At what pressure does the lattice parameter c of TaMoN2 (P-6m2) reach 11.356 Å, to within 0.003 Å? This is answered with a series of PBE calculations in Quantum ESPRESSO 7.5. The workflow supports runs at the following settings only: 0, 2, 4 and 6 GPa.

We start at 6 GPa, which gives 11.334 Å. Because pressure usually shortens the lattice parameters and the current value is too low, the workflow selects 2 GPa as the next setting. It returns 11.366 Å.

Drawing a straight line through the two most recent points suggests about 3.2 GPa. The closest setting that can be used is 4 GPa, yielding 11.350 Å. Neither 2 GPa nor 4 GPa gives a result within the tolerance, although the target of 11.356 Å lies between their values and no setting exists between them. The best available is 4 GPa with 11.350 Å. By straight-line interpolation, the target would be reached at about 3.2 GPa.